We search for the share of Sc replaced by La that brings the maximum zone-centre vibration frequency of Sc (hcp) to 115.4 cm⁻¹, with a tolerance of 8.0 cm⁻¹. Each run uses PET-OMat-S in UPET 0.3.1. The calculations can be set up for the following settings and no others: 0, 12.5, 50, 87.5 and 100 %.

A first run at 100 % returns 65.6 cm⁻¹. The first result, taken at an end of the range, was too low. This leaves only one direction open. Running with 50 % gives 163.6 cm⁻¹. Fitting a straight line to the last two results puts the target near 75 %. The run at 87.5 %, the nearest setting, gives 113.3 cm⁻¹. This falls within the tolerance. The search is complete after three runs.